The biaxial strain in the (0001) plane at which Hf4SeS7 (P3m1) reaches a target effective hole mass

We search for the biaxial strain in the (0001) plane that sets the effective hole mass of Hf4SeS7 (P3m1) to 0.293 mₑ within 0.004 mₑ. Each run uses LDA in SIESTA. Structural relaxation preceded these calculations and used PBE+D3(BJ). Calculations are available only at -2.25, -1.5, -0.75 and 0 %.

The initial setting is -1.5 %. It yields 0.305 mₑ.

This value is too high. One run does not show the direction, so we try -0.75 %. It gives 0.604 mₑ.

The step moved the value away from the target. A run at -2.25 %, on the opposite side, returns 0.295 mₑ.

With this result inside the tolerance, the search stops.